Goal: an in-plane stress of -5.20 GPa for La2TiFeO6 (R-3), within 0.50 GPa, by adjusting the biaxial strain in the (0001) plane. Calculations: SevenNet-l3i5, SevenNet. The only settings available for runs are -2, -1, +1 and +2 %.

First run: +2 %, result 4.95 GPa.

The result so far is too high. Since more stretching needs more tensile stress, I moved to +1 %, which gives 2.47 GPa.

The linear estimate from the last two points is about -2.1 %. I ran the closest available setting, -2 %, and got -4.95 GPa.

That is close enough to -5.20 GPa, so I ended the search here.